Target: strain normal to the plane of RuO4 (C2/c) equal to 0.795 % ± 0.080 %, varying the biaxial strain in the (100) plane. Method: rev-vdW-DF2, run in VASP. Calculations are available only at the following settings: -1.5, -0.75, +0.75 and +1.5 %.

The first run, at -0.75 %, gives 0.379 %. The setting -1.5 % is chosen next, since the value so far is too low and a crystal that is stretched in a plane usually gets thinner across it. The calculation at -1.5 % gives 0.797 %. The result, 0.797 % at -1.5 %, lies within the tolerance. The search ends after two runs.